Adjusting pressure to reach a given minimum direct gap in AlPO4 (I-4)

This search finds the pressure for which AlPO4 (I-4) reaches a minimum direct gap of 5.7 eV, with a tolerance of 0.1 eV. Runs use PBEsol in ABINIT. Only the following settings are available for runs: 0, 4, 8 and 12 GPa.

The first run, at 12 GPa, gives 6.6 eV. The first run already used a setting at the end of the range, and its value came out too high. That leaves only the settings on one side of it, so the next run uses 4 GPa. It gives 6.3 eV. The step moved toward the target but fell short, so 0 GPa is next: 5.8 eV. With this result inside the tolerance, the search ends. It took three runs.

The table gives every run from the preceding steps, ordered as they were performed.

```
pressure (GPa),minimum direct gap (eV)
12,6.6
4,6.3
0,5.8
```